This search looks for the biaxial strain in its plane that brings the minimum direct gap of SnSeS (single layer) to 1.329 eV, to within 0.007 eV, using PBE+SOC calculations in GPAW. The crystal structures were relaxed beforehand with a different method, PBE. The set of permitted settings is limited to 0, +1.5, +3 and +6 %.

The search starts at 0 %, where the result is 1.356 eV. With the first run at an end of the range and its value too high, only one direction is left to explore. The workflow continues with +1.5 %: 1.348 eV. The last two runs define a straight line that meets the target at about +5.1 %. The nearest possible setting, +6 %, yields 1.212 eV. Since the runs at +1.5 % and +6 % bracket the target, the next run is placed at +3 %. The result is 1.331 eV. With this result inside the tolerance, the workflow finishes after four runs. Exactly 1.329 eV would follow at about +3.05 %, by interpolation between the runs.